This section looks for a crystal among 13 crystals that contain beryllium whose formation energy is -1.790 eV/atom, give or take 0.080 eV/atom. Candidates are calculated one by one with PBE in SIESTA 5.4.2.

Below we list the mean atomic mass, which is already available for all candidates.

```
candidate          mean atomic mass (u)
ZrBe12 (I4/mmm)                    15.3
Zn2Be (Amm2)                       46.6
K2Be2SbAs (P-6m2)                  48.8
Be3HgS4 (Cm)                       44.5
Zn2BeO3 (Imm2)                     31.3
Be4GaRe (F-43m)                    48.7
La2Be3P4 (P-6m2)                   47.6
Mg2BeO3 (Imm2)                     17.6
BeHgS2 (P4/mmm)                    68.4
Be3CdSe2S2 (P3m1)                  45.2
Mg2Be2TeSe3 (R3m)                  53.9
Be3HgO4 (Amm2)                     36.5
K2Be2BiAs (P-6m2)                  63.4
```

The choice is guided by earlier results for crystals that contain beryllium: those whose mean atomic mass is higher mostly have a formation energy that is higher.

We begin with Be4GaRe, whose formation energy comes out as -0.068 eV/atom. With the result above the target, we try Mg2BeO3, whose mean atomic mass of 17.6 u is lower. Its result is -2.552 eV/atom. A straight line through the last two results puts the target at a mean atomic mass of about 27.1 u. Of the remaining candidates, Zn2BeO3 (31.3 u) comes closest, and it gives -1.845 eV/atom. This crystal fits the target of -1.790 eV/atom, which ends the search.